GaN (wurtzite): biaxial strain in the (10-10) plane required for a target maximum zone-centre phonon frequency without LO shift

At which biaxial strain in the (10-10) plane does the maximum zone-centre phonon frequency without LO shift of GaN (wurtzite) come to 647 cm⁻¹, within 2 cm⁻¹? This is determined with PBEsol in the unnamed plane-wave code. Computations were restricted to 0, +1, +2 and +3 %.

A first run at +1 % gives 663 cm⁻¹.

Too high, but with one run the direction is unknown. A second run at +3 % gives 632 cm⁻¹.

A straight line through the last two runs reaches the target at about +2.0 %. The nearest available setting, +2 %, gives 648 cm⁻¹.

The target of 647 cm⁻¹ is thus met within tolerance, after three runs.